# Finding the biaxial strain in the (100) plane at which TaW (Cmme) reaches a set in-plane stress

The task is to find the biaxial strain in the (100) plane at which TaW (Cmme) has an in-plane stress of 3.36 GPa, within 0.40 GPa. The runs use r2SCAN in VASP. Runs can be done only at -1, -0.5, +0.5 and +1 %.

Starting at -1 %, the result is -4.14 GPa.

Here the value is too low. It is known that more stretching needs more tensile stress, so +0.5 % is chosen next. The run gives 1.81 GPa.

From the last two runs, a linear estimate gives about +0.89 %. Of the settings available, +1 % is nearest: 3.51 GPa.

The search therefore ends here, after three runs, with a result close enough to 3.36 GPa.